Selecting from crystals that contain gallium by maximum atomic spin moment

Among 11 crystals that contain gallium, one with a maximum atomic spin moment of 3.27 μB (tolerance 0.10 μB) is sought. Candidates are calculated one after the other with PBE in CP2K. Structural relaxation had been done separately, with PBEsol, prior to the calculations reported here.

The following table lists the density of states near the Fermi level of each candidate, taken from earlier calculations.

\begin{tabular}{lrr}
\hline
candidate & structure & DOS within 0.2 eV of the Fermi level (states/eV per atom) \\
\hline
Ga2FeTe4 & P-42m & 0.242 \\
CrGaP & P-62m & 0.688 \\
Ga2FeS4 & P-42m & 0.131 \\
MnGa2Co & P4/mmm & 0.419 \\
MnGaAgPt & F-43m & 0.426 \\
GaCo3N & Pm-3m & 0.524 \\
Mn3Ga & Fm-3m & 0.802 \\
VGa3 & Pm-3n & 0.838 \\
MnGa2Cu & P4/mmm & 0.378 \\
Ga2FeSe4 & P-42m & 0.155 \\
GaFe3 & Fm-3m & 0.947 \\
\hline
\end{tabular}

For crystals that contain gallium, previous results indicate that the maximum atomic spin moment is mostly smaller where the density of states near the Fermi level is higher. This trend is used to choose candidates. A first calculation, for Ga2FeSe4, yields 3.43 μB. That is above the target, so we choose Ga2FeTe4, whose density of states near the Fermi level of 0.242 states/eV per atom is higher. It gives 3.33 μB. This is the crystal that was looked for, so the search ends here.